A target elastic constant C12 among crystals that contain titanium

Which of these 10 crystals that contain titanium reaches an elastic constant C12 of 81 GPa, within 6 GPa? We find out by running PET-OMat-S in UPET on one candidate after another.

Here is the volume per atom for each candidate, taken from earlier calculations.

| candidate | structure | volume per atom (Å³) |
|---|---|---|
| TiAl2Mo | P4/mmm | 15.8 |
| TiNi6SiGe5 | P-6m2 | 13.1 |
| TiAlInCu | P4mm | 16.4 |
| TiTaVC3 | P3m1 | 10.2 |
| TiAl5Ir | P4/mmm | 16.4 |
| Ti2TaWN2 | P4mm | 12.5 |
| Ti3Ag | Cu3Au type | 17.2 |
| TiNb3Al2Rh6 | P-3m1 | 15.4 |
| HfTi4CN4 | R3m | 10.2 |
| TiMo3C4 | P3m1 | 12.1 |

Among crystals that contain titanium, a larger volume per atom mostly goes with a lower elastic constant C12, according to earlier results. That helps us pick the next candidate.

The first candidate is TiAl5Ir, and its elastic constant C12 comes out as 57 GPa. The value is too low. Going to a smaller volume per atom, the next candidate is TiNb3Al2Rh6 at 15.4 Å³, giving 207 GPa. Since the result is above the target, we pick TiAl2Mo, with a larger volume per atom of 15.8 Å³. Result: 84 GPa. Close enough to 81 GPa. This crystal is the one we were after.